**Finding the biaxial strain in the (0001) plane at which ZnCdO2 (P3m1) reaches a target mean nearest-neighbour distance**

Here the biaxial strain in the (0001) plane is varied until the mean nearest-neighbour distance of ZnCdO2 (P3m1) comes to 2.0512 Å, allowing 0.0005 Å either way. Each run is a PBE calculation in VASP. Of all the settings one might want, only 0, +0.5, +1 and +1.5 % can actually be computed.

A first run at +1 % comes out at 2.0552 Å. So far the result is too high, and because stretching a crystal usually moves its atoms apart, the search moves to 0 %. That run gives 2.0498 Å. Going between 0 % and +1 %, where the target must lie, the run at +0.5 % gives 2.0525 Å. No setting hits the target. The target of 2.0512 Å lies between the results for 0 % and +0.5 %, which are neighbouring settings, but neither result is within tolerance. The closest is +0.5 %, with 2.0525 Å. A straight line between the two results reaches the target at about +0.26 %.

For reference, the table below lists every run from above in the order they were run.

| strain (%) | mean nearest-neighbour distance (Å) |
|---|---|
| 1 | 2.0552 |
| 0 | 2.0498 |
| 0.5 | 2.0525 |